The question is which pressure brings the mean nearest-neighbour distance of Mg3Zn2CdO6 (P3m1) to 2.1069 Å, within 0.0020 Å. Calculations with PBEsol in VASP 6.6.1 answer it. Runs are possible only at 0, 2.5, 5 and 7.5 GPa.

The first run, at 2.5 GPa, gives 2.1254 Å. So far the result is too high. Since pressure usually brings the atoms closer together, the next setting is 5 GPa. It gave 2.1154 Å. A straight line through the last two results points to roughly 7.1 GPa. The next run uses 7.5 GPa, the nearest setting. It yields 2.1060 Å. The value falls inside the tolerance. The search took three runs in all.